PBE+U calculations in VASP 6.6.1, one candidate at a time, seek a volume per atom of 24.36 Å³ (within 0.40 Å³) among 10 crystals of space group P4/nmm. Known mean atomic mass of the candidates:

| candidate | mean atomic mass (u) |
|---|---|
| Fe2AgBiO4 | 61.57 |
| Mg2CrGeO5 | 28.14 |
| GdPt2Sn2 | 156.97 |
| GdPt3Ge | 163.02 |
| Mg3CrO5 | 22.77 |
| EuIr2Pb2 | 190.16 |
| MnTl2SiO5 | 63.53 |
| CrCu2GeO5 | 36.86 |
| LiNi2SbO4 | 38.76 |
| Na2VSiO5 | 22.78 |

For crystals of space group P4/nmm, earlier results link a higher mean atomic mass mostly to a larger volume per atom. The search uses this to choose candidates. The search starts with CrCu2GeO5, whose volume per atom comes out as 11.35 Å³. This is too low, so a crystal with a higher mean atomic mass comes next: EuIr2Pb2, with 190.16 u. It gives 24.36 Å³. This crystal meets the target 24.36 Å³ within the tolerance and ends the search after two runs.